Which biaxial strain in the (001) plane gives ZrO2 (P2_1/c) a density of 5.845 g/cm³, within 0.004 g/cm³? To find out, we ran rigid-ion Morse calculations in LAMMPS at several settings. Only the settings -2, -1, 0, +1 and +2 % were available for the runs.

The first run, at 0 %, gives 5.781 g/cm³.

With the value too low, the choice of the next setting follows from the fact that stretching a crystal usually lowers its density. Accordingly, −2 % is tried next, and it yields 5.845 g/cm³. The result is close enough to the target of 5.845 g/cm³, and the search stops after two runs.